At which biaxial strain in the (11-20) plane does the density of MgGeO3 (R32) come to 4.935 g/cm³, within 0.010 g/cm³? We answer this with rigid-ion Morse calculations in LAMMPS. The available settings are limited to -1.6, -0.8, 0, +0.8 and +1.6 %.

We start at −1.6 % and obtain 5.014 g/cm³. It is known that stretching a crystal usually lowers its density. With the value too high, the next setting is 0 %, and it gives 4.915 g/cm³.

The target lies between the results at −1.6 % and 0 %, so the next run is at −0.8 %, between them. It gives 4.965 g/cm³. The search ends without a match. Between the neighbouring settings −0.8 % and 0 % the result crosses 4.935 g/cm³, but neither falls within tolerance. 0 % comes closest, with 4.915 g/cm³, and a straight line between the two gives about −0.32 %.